Tuning the volume per atom of YSc2N3 (Cmcm) through the share of Sc replaced by In

To find the share of Sc replaced by In at which YSc2N3 (Cmcm) attains a volume per atom of 14.6 Å³, within 0.1 Å³, we performed a series of r2SCAN calculations with the unnamed code. Since runs are possible only at 0, 25, 50, 75 and 100 %, the answer is restricted to these values.

The search started from 50 %, which gives a value of 15.1 Å³. The result lies above the target. Because one run alone does not indicate the direction of change, we carried out a second calculation at 100 %, which yields 15.5 Å³. As the last step went in the wrong direction, we turned to the other side and calculated at 25 %, which gives 14.9 Å³. Although the change went the right way, it was too small, and the next calculation was therefore made further on, at 0 %. It yields 14.6 Å³. This is close enough to the target of 14.6 Å³ to fall within the tolerance, which ended the search.